### Search over biaxial strain in the (001) plane for a wanted band gap of SnPbO3 (I4/mcm)

Using VASP 6.6.1 with LAK, the search determines the biaxial strain in the (001) plane at which the band gap of SnPbO3 (I4/mcm) equals 2.74 eV, within a tolerance of 0.01 eV. Before these calculations, the crystal structures had been relaxed with a different method, HSE06. Runs are possible only at the following settings: -1.5, -0.75, 0, +0.75 and +1.5 %.

At +0.75 %, the starting point, the result is 2.61 eV. This is too low, and a single run does not show which way the setting should move, so a second run follows at −0.75 %. It gives 2.76 eV. With the target enclosed by the runs at −0.75 % and +0.75 %, a setting in between, 0 %, is chosen next. It gives 2.70 eV. The settings −0.75 % and 0 % are neighbours among those available, and the target of 2.74 eV lies between their results, yet neither result falls within the tolerance. The closest is −0.75 %, with 2.76 eV. A straight line between the two results reaches the target at about −0.50 %.